Picking one of the crystals of space group C2/m that contain chlorine by its mean nearest-neighbour distance

This section searches 12 crystals of space group C2/m that contain chlorine for one with a mean nearest-neighbour distance of 2.331 Å. A deviation of 0.020 Å is allowed. Each candidate is calculated separately with rev-vdW-DF2 in VASP 6.6.1.

For all candidates, the mean atomic mass is already available. The following table lists it.

\begin{tabular}{lr}
\hline
candidate & mean atomic mass (u) \\
\hline
CdSnCl4 & 62.2 \\
Ni2BrCl3 & 50.6 \\
KGaBr2Cl2 & 56.6 \\
BiCl & 122.2 \\
PdCl2 & 59.1 \\
ZrHfBr4Cl2 & 82.5 \\
HfCl3 & 71.2 \\
CuCl2 & 44.8 \\
MnH4S2Cl2 & 21.6 \\
ZnCl2 & 45.4 \\
FeCl2 & 42.2 \\
CrCl3 & 39.6 \\
\hline
\end{tabular}

Among crystals of space group C2/m that contain chlorine, a higher mean atomic mass mostly goes with a larger mean nearest-neighbour distance. This is known from earlier results. It helps us choose the next candidate. The first candidate is MnH4S2Cl2. Its mean nearest-neighbour distance comes out as 1.714 Å. Since the value is too low, the search moves to a higher mean atomic mass. The next candidate is ZrHfBr4Cl2, with 82.5 u. It gives 2.596 Å. The last two results define a straight line. On this line, the target lies at a mean atomic mass of about 64.2 u. The next candidate is CdSnCl4, with 62.2 u. It gives 2.699 Å. For CdSnCl4, the value went further from the target. This does not fit the rule of thumb. The mean atomic mass alone does not decide the result. I continued the search. Since the value is too high, the search moves to a lower mean atomic mass. The next candidate is CrCl3, with 39.6 u. It gives 2.341 Å. The target of 2.331 Å is met within the tolerance. The search over crystals took four runs.